At which biaxial strain in the (001) plane does the density of Zr2SiGeS2 (P-4m2) reach 5.572 g/cm³, within 0.010 g/cm³? We answer this with PBEsol calculations in CP2K. Only a fixed set of settings can be used. These are -1.6, -0.8, 0, +0.8 and +1.6 %.

We begin with -1.6 % and obtain 5.760 g/cm³. The last run gives a value that is too high. The next setting follows from the fact that stretching a crystal usually lowers its density. It is -0.8 %, and it gives 5.695 g/cm³. A straight line through the last two runs reaches the target at about +0.71 %. The nearest available setting is +0.8 %. It gives 5.565 g/cm³. The result lies within the tolerance of the target value. We stop.